At which thickness of a film with (010) faces does the minimum direct gap of Cu2SiSeS2 (Imm2) come to 1.430 eV, within a tolerance of 0.008 eV? To answer this, a series of HSE06 calculations was run in VASP. Calculations are available only at 5.5, 11, 16.5 and 22 Å, so the answer can be given only in terms of these settings.

The first run, at 11 Å, gives 1.480 eV.

This value is above the target, and to find out which way to proceed a second run is made at 16.5 Å, which gives 1.449 eV.

The direction was right but the step was too small, so the search moves on to 22 Å, where the result is 1.429 eV.

Since this agrees with the target of 1.430 eV within the tolerance, no further runs are needed.

All of the calculations mentioned in this section are gathered in the following table, which preserves the order in which they were made.

| thickness (Å) | minimum direct gap (eV) |
|---|---|
| 11 | 1.480 |
| 16.5 | 1.449 |
| 22 | 1.429 |